### Finding a chosen formation energy among crystals that contain tantalum

The aim is to find, among 10 crystals that contain tantalum, a crystal whose formation energy is -0.56 eV/atom, to within 0.06 eV/atom. Candidates are calculated one after the other using r2SCAN in VASP.

From earlier calculations, the candidates have the following values of volume per atom.

| candidate | structure | volume per atom (Å³) |
|---|---|---|
| Ta3NbC2 | P3m1 | 13.91 |
| ZrTa5CN5 | P3m1 | 10.95 |
| HfTa3N4 | C2/m | 11.06 |
| TaFeO4 | Cmm2 | 11.17 |
| Ta2Co9Mo | R3m | 11.50 |
| Ta3Nb2VN6 | P3 | 11.09 |
| Ta3Ge3SnC | Cm | 16.16 |
| Ta2Mo8Si3Ge3 | C2 | 14.99 |
| Zr2TaAlW4 | P4/mmm | 17.44 |
| Ta2Se3 | P2_1/m | 20.39 |

The choice here is guided by earlier results for crystals that contain tantalum, where a larger volume per atom has mostly come with a higher formation energy.

The first candidate is Zr2TaAlW4, and its formation energy comes out as 0.21 eV/atom. That is too high, so the next candidate has a smaller volume per atom: Ta3NbC2, with 13.91 Å³. It gives -0.70 eV/atom. A linear estimate from the last two results points to a volume per atom of about 14.45 Å³. Ta2Mo8Si3Ge3, at 14.99 Å³, is the nearest of those left, and its result is -0.26 eV/atom. Here the search comes to an end. Going by the rule that guided it and the results in hand, the crystal being sought would have a volume per atom between 13.91 Å³ and 14.99 Å³. None of the candidates still untried falls there. For reference, the closest result was -0.70 eV/atom, obtained for Ta3NbC2.